The question is simple: for which strain along [010] under uniaxial stress does the uniaxial stress of CuWO4 (P-1) come to 1.26 GPa, within a margin of 0.10 GPa? Calculations with MACE-MPA-0 in MACE 0.3.16 supply the answer. The calculations can only be run at a fixed set of settings, however: -1, -0.5, +0.5 and +1 %.

The first run, at -0.5 %, gives -0.67 GPa. At this point the value is too low. It is well established that more stretching needs more tensile stress, so +0.5 % is the sensible next step. It gives 0.66 GPa.

On a straight line through the last two points, the target falls at about +0.95 %. The closest setting we can use is +1 %, and it yields 1.31 GPa. That lies within the tolerance, and no further runs are needed.